We have 11 crystals that contain tin and want one whose refractive index is 1.672, give or take 0.040. We calculate the refractive index for one candidate after another with PBE in VASP. Earlier calculations tell us the band gap of all the candidates. Let us write them down.

```
candidate         band gap (eV)
ZrSnPb2O6 (Cm)             2.28
Rb2SnCl6 (Fm-3m)           2.54
Tl2SnCl6 (Fm-3m)           2.46
CdSnF4 (R-3m)              2.16
GeSnSe4 (I-4)              1.40
Mg2SiSnO6 (R3)             3.38
SrTi2SnO6 (P4mm)           1.19
Si3SnC4 (P-43m)            1.75
Mg2SiSnN4 (I-4)            2.02
SiGeSnO6 (P1)              2.86
Sr2ZrSnO6 (I4/m)           3.84
```

Earlier results for crystals that contain tin show that those with a larger band gap mostly have a lower refractive index. We use that to pick which candidate to try.

We begin with CdSnF4 and get 1.850. Since we're above the target, we try Rb2SnCl6, with its larger band gap of 2.54 eV. It gives 1.651. Here we find it: this is the crystal we are after.